### Picking a crystal by its refractive index: a look at crystals of space group Pmn2_1

The search is for one of 13 crystals of space group Pmn2_1 with a refractive index of 2.012, give or take 0.030. Each candidate is calculated in turn with PBEsol in the unnamed code.

Earlier calculations already give the band gap of each candidate, as listed below.

```
candidate   band gap (eV)
CsRbPb2Br6          2.714
Zn2SeS              1.528
HfGeO4              2.074
ZrGeO4              1.972
GaHO2               3.384
Li2CdSnS4           1.923
YHO2                4.947
Li2CdGeS4           2.283
InHO2               1.982
ZnAg2SiS4           1.326
CsRbPb2Cl6          3.143
ScInN2              1.525
CsRbPb2I6           2.348
```

Past results for crystals of space group Pmn2_1 point the way, since a larger band gap in these crystals has mostly come with a lower refractive index. The first candidate is ZnAg2SiS4, with a refractive index of 2.610. That is too high, so the next pick has a larger band gap: GaHO2, at 3.384 eV. It gives 2.005. That matches the target of 2.012, so this crystal is the one the search was after.